### Searching crystals of space group P-4m2 for a target volume per atom

For 8 crystals of space group P-4m2, the question is which one has a volume per atom of 19.6 Å³, give or take 0.5 Å³. The volume per atom of each candidate is calculated in turn with revPBE in ABINIT 10.8.3.

Already available for all candidates is the mean atomic mass, given in this table.

```
candidate  mean atomic mass (u)
HfTiO4                     48.4
SiC3                       16.0
AlBN2                      16.5
ZrHfS4                     66.3
ZrHfSe4                    97.6
HfTiS4                     59.1
HfGeO4                     52.5
ZrHfO4                     55.6
```

For crystals of space group P-4m2, earlier results suggest that the volume per atom is mostly larger where the mean atomic mass is higher. Candidates are chosen with this in mind.

A first calculation for ZrHfO4 yields a volume per atom of 11.6 Å³. That is too low, so a crystal with a higher mean atomic mass comes next: ZrHfSe4, with 97.6 u. It gives 24.5 Å³. With the result too high, ZrHfS4 follows, having a lower mean atomic mass of 66.3 u. It gives 21.0 Å³. That is too high, so a crystal with a lower mean atomic mass comes next: HfTiS4, with 59.1 u. It gives 19.8 Å³. With this result, the search has found its crystal.